We are looking for a crystal among 14 crystals with the rock-salt structure whose maximum zone-centre phonon frequency without LO shift is 416.4 cm⁻¹, give or take 20.0 cm⁻¹. Each candidate is calculated separately with TPSS in VASP.

The table below lists the mean nearest-neighbour distance of each candidate, taken from earlier calculations.

```
candidate	mean nearest-neighbour distance (Å)
PbS	2.988
CeS	2.832
ScN	2.256
PbSe	3.099
CaO	2.410
NbN	2.209
LaSb	3.266
HfN	2.263
CdO	2.371
ZrN	2.296
VN	2.056
CeN	2.517
TiN	2.123
LaBi	3.317
```

The choice is guided by what earlier results show for crystals with the rock-salt structure: where the mean nearest-neighbour distance is larger, the maximum zone-centre phonon frequency without LO shift is mostly lower. The first candidate is CdO, and its maximum zone-centre phonon frequency without LO shift comes out as 262.2 cm⁻¹. We are below the target. The next crystal, VN, has a smaller mean nearest-neighbour distance (2.056 Å) and gives 417.0 cm⁻¹. This is the one we were looking for, found after two runs.